I search 8 crystals that contain germanium for a density of 13.17 g/cm³, within 0.40 g/cm³. Each candidate gets its own PBE calculation in Quantum ESPRESSO.

The table below lists the mean atomic mass of each candidate, which is already known.

| candidate | structure | mean atomic mass (u) |
|---|---|---|
| Co3PdSi3Ge | Pm | 55.01 |
| LiSiGeN3 | Cm | 24.95 |
| Ta2Ge | CdI2 type | 144.84 |
| HfGeO4 | P2_1/c | 52.52 |
| HfGe2N4 | R3m | 54.25 |
| Ni2Pd2Si3Ge | Pm | 60.89 |
| Cs2GeF6 | Fm-3m | 50.27 |
| Pt2SiGe | P2_1/m | 122.72 |

The choice follows a trend from earlier results for crystals that contain germanium: a higher mean atomic mass mostly comes with a higher density.

For HfGeO4, the first candidate, the density comes out at 7.75 g/cm³. The result falls short, so a crystal with a higher mean atomic mass comes next. For Pt2SiGe (122.72 u) I get 12.65 g/cm³. Since the result lies below the target, I pick Ta2Ge, whose mean atomic mass is higher at 144.84 u. It gives 13.15 g/cm³. This lies within the tolerance, so the search ends with this crystal after three runs.